## Screening single layers that contain iodine for a target electron affinity

This memo reports a search among 12 single layers that contain iodine for one with an electron affinity of 4.969 eV, to within 0.080 eV. Candidates are calculated one after another with r2SCAN using GPAW 26.7.0. Structures used here had been relaxed beforehand with PBEsol. Below are the candidates with their band gap, obtained in earlier calculations.

| candidate | band gap (eV) |
|---|---|
| MgI2 | 4.3 |
| ZrHfP2I2 | 1.4 |
| NaAlI4 | 2.2 |
| MnPbI2Cl2 | 2.9 |
| ZrHfP2ICl | 1.4 |
| NaScI4 | 1.9 |
| CaI2 | 4.3 |
| NaGaI4 | 1.3 |
| NaInI4 | 1.8 |
| SnI2 | 2.3 |
| CdI2 | 3.0 |
| MnI2 | 1.9 |

Among single layers that contain iodine, a larger band gap has mostly gone with a smaller electron affinity in earlier results, and the search uses this as a guide.

Run 1: ZrHfP2ICl, with 4.443 eV.

With the result too low, the search moves to NaGaI4, whose band gap is 1.3 eV, a smaller value. It yields 4.973 eV.

That matches the target of 4.969 eV, and the search ends after two runs.